## Searching among crystals that contain titanium for a target maximum zone-centre phonon frequency without LO shift

This search goes through 11 crystals that contain titanium looking for a maximum zone-centre phonon frequency without LO shift of 276.9 cm⁻¹ (tolerance 20.0 cm⁻¹). Each candidate is calculated on its own, using PBEsol in the unnamed plane-wave code. Below is the volume per atom per candidate, as found in earlier calculations.

```
candidate	structure	volume per atom (Å³)
TiMoGe	I4/mmm	15.7
Ti2Pd	I4/mmm	15.5
Ti2CrN3	C2/m	8.9
HfTiPb2O6	I4mm	13.2
TiN	rock salt	9.3
Ti3Co4Ag	R-3m	12.6
TiCrCN	P4/mmm	8.9
TiMoN2	Pnnm	9.6
Ti3NbSi4	Pmmm	14.5
TiAlPt2	P4mm	15.4
KLaTi2O6	I-42m	11.7
```

Among crystals that contain titanium, a larger volume per atom mostly goes with a lower maximum zone-centre phonon frequency without LO shift in earlier results. We use that to guide the choice.

We started with Ti2CrN3. Its maximum zone-centre phonon frequency without LO shift comes out at 631.5 cm⁻¹.

The last result is above the target, so the search moves to a larger volume per atom. HfTiPb2O6, with 13.2 Å³, gives 806.6 cm⁻¹.

That went the wrong way for HfTiPb2O6. Volume per atom clearly isn't the whole story, but the search goes on. Since the value exceeds the target, the next candidate is TiMoGe, whose volume per atom is larger at 15.7 Å³. Its result is 287.5 cm⁻¹.

So this crystal is the one the search was after. Done after three runs.